For AlGa3Sb2As2 (Pmm2), the biaxial strain in the (100) plane required to bring the mean nearest-neighbour distance to 2.569 Å, within 0.001 Å, was established by a series of PBEsol calculations with GPAW 26.7.0. Runs can be performed only at the settings 0, +1, +2 and +3 %, and no intermediate values are accessible.

A value of 2.542 Å resulted from the initial run at 0 %. The value obtained so far was too low. Since stretching a crystal usually moves its atoms apart, the search moved to +2 %, which gave 2.561 Å. The target is reached at about +2.8 % according to a straight line through the last two results. At +3 %, the closest available setting, 2.569 Å was found. The deviation from the target of 2.569 Å is smaller than the tolerance, and the search was stopped at this point.

The runs described above are summarized below in chronological order.

```
strain (%)  mean nearest-neighbour distance (Å)
0                                         2.542
2                                         2.561
3                                         2.569
```